Choosing the biaxial strain in the (001) plane for a wanted band gap of Y3GeN3O2 (Fmm2)

Question: at which biaxial strain in the (001) plane does the band gap of Y3GeN3O2 (Fmm2) reach 2.778 eV, within 0.008 eV? Calculations with r2SCAN in VASP 6.6.1 answer it. We can run at -0.75, 0, +0.75 and +1.5 % only.

At -0.75 %, the first run gives 2.663 eV. The opening run took the outermost setting and fell short of the target. This leaves a single direction open. Moving to 0 % gives 2.724 eV.

The linear estimate from the last two runs is about +0.66 %, so the next run is at +0.75 %, the nearest setting: 2.773 eV. The result is within tolerance, which ends the search after three runs.